Which of 11 crystals of space group Pmm2 has a minimum direct gap of 0.974 eV, within 0.200 eV? We answer this by calculating the minimum direct gap with HSE06@PBE in GPAW, one candidate after the other. The relaxation of the structures was carried out with r2SCAN, before the calculations reported here. Each candidate's mean atomic mass is known in advance. The values are:

\begin{tabular}{lr}
\hline
candidate & mean atomic mass (u) \\
\hline
Al4As3P & 45.46 \\
AlInSbAs & 84.62 \\
W3MoO12 & 52.47 \\
KHf2BiO6 & 70.11 \\
SrZr2PbO6 & 57.33 \\
Cs2Ca2Br3Cl3 & 69.20 \\
Cs2TaNbO6 & 63.57 \\
Li2TaNbO6 & 38.37 \\
Zr3HfO8 & 48.35 \\
Zr2SnPbO6 & 60.44 \\
MgCdHg2S4 & 83.27 \\
\hline
\end{tabular}

Among crystals of space group Pmm2, a higher mean atomic mass has mostly gone with a smaller minimum direct gap in earlier results, and the search uses this to choose the next candidate.

1. We start with SrZr2PbO6, which gives 4.826 eV.
2. Too high, so we choose a higher mean atomic mass. The next candidate is AlInSbAs (84.62 u), which gives 0.711 eV.
3. A straight line through the last two results puts the target at a mean atomic mass of about 82.88 u. Of the candidates left, MgCdHg2S4 comes nearest (83.27 u), and it gives 1.610 eV.

At this point the search has run out of useful candidates. Based on what we have computed and on the rule we followed, the wanted crystal should have its mean atomic mass somewhere between 83.27 u and 84.62 u. None of the remaining candidates does. The closest we came was AlInSbAs, with 0.711 eV.